**Screening crystals that contain tellurium for a chosen elastic constant C12**

Which of 12 crystals that contain tellurium has an elastic constant C12 of 19 GPa, within 1 GPa? To answer this, we calculate the elastic constant C12 of one candidate after another with rVV10 in the unnamed code. We begin from the values of volume per atom found in earlier calculations, which are given for each candidate in the table.

```
candidate           volume per atom (Å³)
ZnPbTeSe (R3m)                      33.1
NbTeSe (P-3m1)                      25.4
Al2TeSe (R3m)                       28.8
Sc2TeSe2 (R-3m)                     26.9
Zr4Te3Se3S2 (P3m1)                  27.2
Ga3InTe4 (P3m1)                     32.9
InGeTe3 (R-3)                       32.9
Te2C (Pa-3)                         34.8
WMoTe2Se2 (P-6m2)                   23.9
W4TeS7 (P3m1)                       19.5
GeSnSb4Te8 (R-3m)                   33.3
Ti3WTe8 (P-6m2)                     28.1
```

The choice is guided by a tendency seen in earlier results for crystals that contain tellurium: a larger volume per atom mostly goes with a lower elastic constant C12.

The first candidate is Ti3WTe8. Its elastic constant C12 comes out as 31 GPa. As the result is too high, we proceed to GeSnSb4Te8, whose volume per atom of 33.3 Å³ is larger. The calculation gives 19 GPa. The result matches the target of 19 GPa within the tolerance, so this is the crystal we were looking for.